## Which of the crystals of space group C222_1 has the wanted band gap

Which of 8 crystals of space group C222_1 has a band gap of 3.51 eV, within 0.06 eV? To find out, the band gap is calculated with PBE in Quantum ESPRESSO for one candidate at a time. The geometries entering these calculations come from an earlier relaxation with PBEsol. As a guide, the following table lists the known mean atomic mass of each candidate.

\begin{tabular}{lr}
\hline
candidate & mean atomic mass (u) \\
\hline
Y3TaO7 & 50.9 \\
NaLiAl2O4 & 18.5 \\
SiO2 & 20.0 \\
Sc3TaO7 & 38.9 \\
SiGeO4 & 27.5 \\
NaLiAl2S4 & 26.5 \\
NaLiAl2Se4 & 50.0 \\
TaAl3O7 & 34.0 \\
\hline
\end{tabular}

The search is guided by a trend seen in earlier results for crystals of space group C222_1, namely that those with a higher mean atomic mass mostly have a smaller band gap.

The first candidate is NaLiAl2Se4. Its band gap is 2.62 eV.

Since the value is too low, we choose Sc3TaO7, which has a lower mean atomic mass of 38.9 u. The calculation yields 3.49 eV.

Since the result falls within the tolerance, the search ends with this crystal.